**Which of the single layers has the wanted maximum atomic spin moment**

Target: a maximum atomic spin moment of 0.96 μB, within 0.10 μB, among 13 single layers. Candidates are computed in turn with PBE in GPAW. From earlier calculations, the candidates have the following densities of states near the Fermi level:

| candidate | DOS within 0.2 eV of the Fermi level (states/eV per atom) |
|---|---|
| VMoSe4 | 0.5 |
| ZrMoTe2Se2 | 0.6 |
| MnAlGaTe4 | 0.3 |
| CoSb2S4 | 0.4 |
| VW2SeS5 | 0.4 |
| MnAlGaSe4 | 0.3 |
| HfVSe3S | 0.5 |
| ZrTiMoS6 | 0.5 |
| MnAlGaS4 | 0.2 |
| ZrTaMoTe6 | 0.6 |
| MnGaBiTe4 | 0.4 |
| VSnSe3S | 0.5 |
| Re3Se5S | 0.7 |

For single layers, earlier results suggest that the maximum atomic spin moment is mostly smaller where the density of states near the Fermi level is higher, so the choice follows the density of states near the Fermi level. The search starts with MnAlGaSe4, which gives 3.95 μB. The result is too high. Next comes ZrMoTe2Se2, whose density of states near the Fermi level is higher (0.6 states/eV per atom). It gives 0.25 μB. To go up, the next choice is VMoSe4, whose density of states near the Fermi level of 0.5 states/eV per atom is lower. It gives 0.61 μB. The result is too low. Next comes CoSb2S4, whose density of states near the Fermi level is lower (0.4 states/eV per atom). It gives 0.91 μB. That matches the target of 0.96 μB, so this is the crystal sought, found after four runs.